The aim is to identify, from 14 crystals of three elements, a crystal whose minimum direct gap equals 3.18 eV with a tolerance of 0.10 eV. Candidates are calculated one after another with B3LYP in VASP. The crystal structures had previously been relaxed with r2SCAN. For each candidate, the mean atomic mass is available in advance and is shown below.

| candidate | structure | mean atomic mass (u) |
|---|---|---|
| TiSnF6 | Fm-3m | 35.07 |
| Cd7Se3S4 | R3m | 82.29 |
| ZnCdTe2 | Pmc2_1 | 108.25 |
| Ba4Ti3O10 | Cmce | 50.17 |
| LaNbO4 | P-4m2 | 49.30 |
| AlIn2Sb3 | Imm2 | 103.65 |
| SrMgTe2 | R-3m | 91.78 |
| KTcO4 | I4_1/a | 33.35 |
| Zn4Te3Se | P-4m2 | 90.41 |
| Ga2SbAs | P-4m2 | 84.03 |
| Zn3CdS4 | P-4m2 | 54.60 |
| YNbO4 | P-4m2 | 40.97 |
| ScAlN2 | Cm | 24.99 |
| ScNbO4 | P-4m2 | 33.64 |

For crystals of three elements, earlier data suggest that the minimum direct gap is mostly smaller where the mean atomic mass is higher, which is used to direct the search.

For the first candidate, ZnCdTe2, the calculated minimum direct gap is 2.08 eV. As this falls short of the target, a crystal with a lower mean atomic mass is chosen next: Cd7Se3S4, with 82.29 u, which gives 1.82 eV. Contrary to expectation, Cd7Se3S4 takes the result further from the target. The mean atomic mass is thus not all that matters, and the search proceeds. With the value too low, a lower mean atomic mass is sought, and Ba4Ti3O10 (50.17 u) is selected. It returns 3.77 eV. A linear estimate from the last two results suggests that the target corresponds to a mean atomic mass near 59.89 u. The nearest remaining candidate is Zn3CdS4, with 54.60 u, which yields 3.15 eV. This crystal thus satisfies the target, and the search ends after four runs in total.